Calculations with PBEsol in Quantum ESPRESSO are used to find the biaxial strain in the (0001) plane for which ZnO (wurtzite) attains a bulk modulus of 114.97 GPa, to within 2.00 GPa. The settings considered here are restricted to 0, +1.5, +3 and +4.5 %.

Starting at 0 %, the calculation gives 147.05 GPa. The first calculation used the setting at one end of the range and gave a value above the target. The search was accordingly restricted to the remaining side, where +3 % yielded 127.14 GPa.

A straight line through the last two runs reaches the target at about +4.8 %. The nearest available setting, +4.5 %, gives 115.90 GPa. This meets the target: at +4.5 %, a value of 115.90 GPa is obtained, after three runs in total.

In the table below, the runs are reproduced in the order in which they were made.

| strain (%) | bulk modulus (GPa) |
|---|---|
| 0 | 147.05 |
| 3 | 127.14 |
| 4.5 | 115.90 |